The aim is the biaxial strain in the (001) plane at which WMoO6 (P4mm) has a mean nearest-neighbour distance of 1.8255 Å (tolerance 0.0030 Å). Runs were done with PET-OMat-S in UPET. There are no runs outside -1.2, 0, +1.2 and +2.4 %, so intermediate settings cannot be checked.

First run, at 0 %: 1.8427 Å. Current result: too high. Stretching a crystal usually moves its atoms apart, so the correction points one way, and -1.2 % is the next run. It gives 1.8261 Å. That is close enough to 1.8255 Å to be within the tolerance, so no further runs are needed.